Using VASP 6.6.1 and r2SCAN+rVV10, we search for the strain along [010] under uniaxial stress at which MoO3 (Cmcm) reaches a transverse strain of -0.032 % within 0.006 %. Calculations are available only at the following settings: -1, -0.5, +0.5 and +1 %.

A first calculation at -0.5 % returns 0.035 %. So far the result is too high. We know that a crystal that is stretched in one direction usually shrinks across it. Following that, the next run uses +1 % and yields -0.059 %. Drawing a straight line through the last two points gives an estimate of about +0.57 %. We run the nearest setting, +0.5 %, and get -0.030 %. Here the result meets the target within the tolerance, and the search is complete after three runs.